Calculations with Stillinger-Weber in LAMMPS are used to find the biaxial strain in the (001) plane that gives Cd2SeS (P-4m2) a volume per atom of 25.7 Å³, with a tolerance of 0.1 Å³. Runs are available at -2.4, -1.6, -0.8 and 0 % and at no intermediate or further settings.

At 0 %, the first calculation gives 26.2 Å³. The result so far is too high. Since stretching a crystal usually gives it more volume, the next run used -0.8 %, which gave 26.0 Å³. The direction was right, but a larger step is needed. At -2.4 %, the result is 25.4 Å³. A linear estimate from the last two results gives about -1.60 %. The closest setting that can be used is -1.6 %, and it gives 25.7 Å³. Since this is close enough to 25.7 Å³, the search is complete.

The following table gives every run described above, in the order performed.

```
strain (%)  volume per atom (Å³)
0                           26.2
-0.8                        26.0
-2.4                        25.4
-1.6                        25.7
```